This search covers 11 films that contain tungsten. The aim is a surface energy of 0.96 J/m², with a tolerance of 0.08 J/m², and the surface energy is computed with PBE in CP2K for one candidate at a time.

Previous calculations supply the mean nearest-neighbour distance of each candidate. They are summarised in the following table.

| candidate | crystal structure | film | mean nearest-neighbour distance (Å) |
|---|---|---|---|
| CaWO4(001) | I4_1/a | 11.5 Å | 1.897 |
| TiW2(001) | Fmmm | 6.7 Å | 2.710 |
| WP2(010) | Cmc2_1 | 22.3 Å | 2.286 |
| CoWP(010) | Pnma | 3.8 Å | 2.298 |
| Sr2ZnWO6(010) | P2_1/c | 8.4 Å | 1.987 |
| WGe2(001) | I4/mmm | 8.2 Å | 2.699 |
| TiRu2W(110) | P4/mmm | 10.4 Å | 2.610 |
| NiPtW(010) | Imm2 | 5.6 Å | 2.600 |
| W6C5(010) | C2/m | 9.1 Å | 2.110 |
| NiW2(001) | I4/mmm | 8.3 Å | 2.471 |
| TiV2W(110) | Heusler | 6.5 Å | 2.599 |

Within films that contain tungsten, earlier results link a larger mean nearest-neighbour distance to a higher surface energy in most cases. This relation shapes the choice of candidates. The first candidate is W6C5(010), and its surface energy comes out as 2.77 J/m². The target lies lower, so we went to a crystal with a smaller mean nearest-neighbour distance: CaWO4(001), at 1.897 Å, which gives 0.44 J/m². A linear estimate from the two most recent results gives a mean nearest-neighbour distance of about 1.945 Å. The nearest remaining crystal is Sr2ZnWO6(010), with 1.987 Å, and it gives 1.01 J/m². This is within the tolerance, so this crystal is the one sought.